### Looking for the strain along [010] under uniaxial stress that gives AlGaSbP (Pmm2) the wanted mean nearest-neighbour distance

Looking for the strain along [010] under uniaxial stress that puts the mean nearest-neighbour distance of AlGaSbP (Pmm2) at 2.4472 Å to within 0.0010 Å, using PBEsol calculations in VASP. The available settings are limited to -3.6, -2.4, -1.2 and 0 %, and the answer must be sought among these.

The first run, at −3.6 %, gives 2.4413 Å. The value so far is too low. Since stretching a crystal usually moves its atoms apart, the next run uses −1.2 %, which gives 2.4550 Å. Going by a linear estimate, about −2.6 %. The nearest setting is −2.4 %, giving 2.4478 Å. That is within the tolerance, so the search stops here after three runs.

Here are all the runs from above, in the order they were made:

```
strain (%)  mean nearest-neighbour distance (Å)
−3.6                                     2.4413
−1.2                                     2.4550
−2.4                                     2.4478
```